**Screening crystals that contain gallium for a chosen band gap**

The aim was to find, among 9 crystals that contain gallium, one whose band gap is 1.0 eV to within 0.1 eV. I used LDA in FLEUR MaX-R8.1 and calculated one candidate at a time. All calculations start from structures that I relaxed earlier with PBE+D3(BJ). I already had the mean atomic mass for each candidate, as given below.

```json
[
  {"candidate": "GaInSeS", "structure": "P-6m2", "mean atomic mass (u)": 73.9},
  {"candidate": "Li3Al2GaS6", "structure": "C2", "mean atomic mass (u)": 28.1},
  {"candidate": "GaInTeSe", "structure": "P-3m1", "mean atomic mass (u)": 97.8},
  {"candidate": "GaSe", "structure": "rock salt", "mean atomic mass (u)": 74.3},
  {"candidate": "GaInTe2", "structure": "R3m", "mean atomic mass (u)": 109.9},
  {"candidate": "Al2Ga2Te2SeS", "structure": "P3m1", "mean atomic mass (u)": 70.0},
  {"candidate": "GaS", "structure": "zinc blende", "mean atomic mass (u)": 50.9},
  {"candidate": "Ga2SeS", "structure": "P6_3mc", "mean atomic mass (u)": 62.6},
  {"candidate": "AlGaO3", "structure": "R3m", "mean atomic mass (u)": 28.9}
]
```

For crystals that contain gallium, earlier results indicate that a higher mean atomic mass mostly goes with a smaller value of band gap, and I chose the candidates with this in mind.

The first candidate is Li3Al2GaS6, and its band gap comes out as 1.8 eV. That is too high, so I turned next to a crystal with a higher mean atomic mass: Ga2SeS, whose mean atomic mass is 62.6 u. It gives 1.0 eV. So this is the crystal that the search was meant to find, reached after two runs.